## Which biaxial strain in the (0001) plane brings the band gap of SnSeS (P-3m1) to its target value

For SnSeS (P-3m1) we set out to find the biaxial strain in the (0001) plane at which its band gap reaches 0.525 eV, within 0.006 eV, by calculation with WC in FLEUR. The geometries entering these calculations come from an earlier relaxation with PBE+D3(BJ). Only the settings 0, +0.5, +1 and +1.5 % were available for runs, and no values between them have been computed.

A first run at 0 % yielded 0.644 eV.

Since the first result was too high and had come from a setting at the edge of the range, every remaining candidate lay on a single side of it. The search moved to +0.5 %, and this run gave 0.609 eV.

The last two runs, joined by a straight line, point to about +1.70 %. At +1.5 %, the nearest setting we could use, the calculation gave 0.523 eV.

That is close enough to the target of 0.525 eV, and no further runs were needed.